Sought here is the share of Na replaced by Ag that gives NaAlO2 (R-3m) a band gap of 4.8 eV within 0.2 eV. The values come from PBEsol in the unnamed code. Runs are possible only at 0, 33.3, 66.7 and 100 %.

Starting at 33.3 % yields 2.1 eV. Since the value is too low and a single run cannot tell the direction, 66.7 % is tried next, giving 1.3 eV.

That step went the wrong way, so 0 %, on the other side, is next. It gives 4.9 eV. This falls within the tolerance, so the search for 4.8 eV ends with three runs.